The aim of this search is to find the pressure at which the lattice parameter c of TaVO5 (I4mm) reaches 8.959 Å, within 0.020 Å. Each setting is checked by a calculation with PET-OMat-S+D3(BJ) in UPET 0.3.1. Calculations are limited to a fixed set of settings, namely 0, 2, 4 and 6 GPa.

Starting at 0 GPa, the workflow obtains 9.186 Å. The latest result is too high. The next setting is taken from the side indicated by the fact that pressure usually shortens the lattice parameters, so the search proceeds to 4 GPa, where the value is 8.965 Å. The value is close enough to the target, and the workflow ends the search at this point.